Runs with revPBE+D3(BJ) in CP2K are used to find a crystal with a band gap of 1.3 eV, within 0.2 eV. There are 12 crystals of four elements to choose from, and they are calculated one at a time. The crystal structures had been relaxed with PBEsol before these calculations. The candidates and their known mean atomic mass are listed below.

| candidate | mean atomic mass (u) |
|---|---|
| Al4GaAs4P (R3m) | 50.83 |
| La4GaCuO8 (C2/m) | 58.35 |
| Ba5In4Te4S7 (Imm2) | 94.04 |
| AlGa2In3N6 (P3m1) | 49.58 |
| Al4GaSbAs4 (R3m) | 59.91 |
| Al2B3As3P2 (Cm) | 37.31 |
| Ba2MgInGe2 (Pmm2) | 93.17 |
| BaSr3Si4N8 (Cm) | 39.04 |
| Sr3MgHF7 (Amm2) | 35.10 |
| AlGa2In2P5 (R3m) | 55.09 |
| Al3Cu2AgO6 (C2/m) | 34.33 |
| KNaMgF4 (I4mm) | 23.20 |

Among crystals of four elements, a higher mean atomic mass mostly goes with a smaller band gap. The search uses this to pick candidates. Candidate 1 is Sr3MgHF7, with a band gap of 4.6 eV. This result is too high. A crystal with a higher mean atomic mass is therefore next. This is Al4GaSbAs4, with a mean atomic mass of 59.91 u. It gives 0.6 eV. By a straight line through the last two points, the target lies near a mean atomic mass of 55.57 u. Of the candidates left, AlGa2In2P5 is closest, with 55.09 u. It yields 1.0 eV. The last two results define a straight line. It reaches the target at a mean atomic mass of about 51.48 u. Al4GaAs4P is nearest among those left, at 50.83 u, and it gives 1.4 eV. This value is close enough to the target. No further crystal is checked.